Calculations with PET-OMat-S in UPET determine the share of Si replaced by Zr that brings the density of SiC (wurtzite) to 5.358 g/cm³ within 0.090 g/cm³. Calculations can be run at 0, 12.5, 50, 75 and 100 % and at no other settings.

The first run, at 75 %, gives 5.083 g/cm³.

The result is too low, but a single run does not give the direction. At 100 %: 5.555 g/cm³.

The target 5.358 g/cm³ lies between the results for 75 % and 100 %, yet both miss the tolerance. The nearest is 100 %, at 5.555 g/cm³. Interpolating linearly gives roughly 90 %.